# Screening crystals of space group P4mm by density

The search looks among 11 crystals of space group P4mm for one with a density of 7.786 g/cm³ ± 0.100 g/cm³. Candidates are calculated one by one with rev-vdW-DF2 in VASP 6.6.1.

The mean atomic mass of each candidate is already known and listed below.

```
candidate    mean atomic mass (u)
SnPbO2                       89.5
SnPb3Se4                    132.0
Ge3Sn5O8                     58.7
Zn4SnTe4Se                   97.0
GaCuO2                       41.3
Ge4SnTe4Se                   99.9
Hg3SnTeSe3                  135.6
Zn2Cd3Sn3O8                  59.5
MgPb2O3                      81.1
Ni2Ir2SiGe                  100.4
AlSbO3                       39.3
```

Within crystals of space group P4mm, earlier results link a higher mean atomic mass to a higher density in most cases. Candidates are chosen with this in mind.

First, GaCuO2 is calculated. Its density is 5.430 g/cm³. To bring the value up, MgPb2O3 is chosen for its higher mean atomic mass of 81.1 u. It yields 7.361 g/cm³. The last two results, on a straight line, place the target near a mean atomic mass of 89.9 u. We take SnPbO2, the closest of the rest at 89.5 u, and obtain 7.828 g/cm³. The search therefore ends: this is the crystal sought.